The task is to find, among 10 crystals that contain silicon, a crystal whose minimum direct gap is 1.2 eV within 0.1 eV. Each candidate is computed in turn with LDA in CP2K 2026.2. Structural relaxation was not part of these runs: it had been done before with r2SCAN. The candidates, with their known mean atomic mass, are:

| candidate | mean atomic mass (u) |
|---|---|
| Si7Ge (C2/m) | 33.65 |
| CrSi2 (P6_422) | 36.06 |
| CdAg2SiS4 (I-42m) | 60.56 |
| SiGe2 (Imma) | 57.78 |
| Si5Ge7 (P3m1) | 54.07 |
| Si10GeSn (Cm) | 39.35 |
| ZnSiP2 (I-42d) | 38.85 |
| CdCu2SiTe4 (I-42m) | 97.25 |
| SiGe5N8 (Pm) | 35.95 |
| GeSiC2 (P-4m2) | 31.18 |

Earlier results for crystals that contain silicon show that those with a higher mean atomic mass mostly have a smaller minimum direct gap. This guides the choice of the next candidate.

For GeSiC2, the first candidate, the result is 1.5 eV. Too high, then. Next is ZnSiP2, whose mean atomic mass of 38.85 u is higher, and it yields 1.2 eV. Here we have found the crystal in question, and no further run is needed.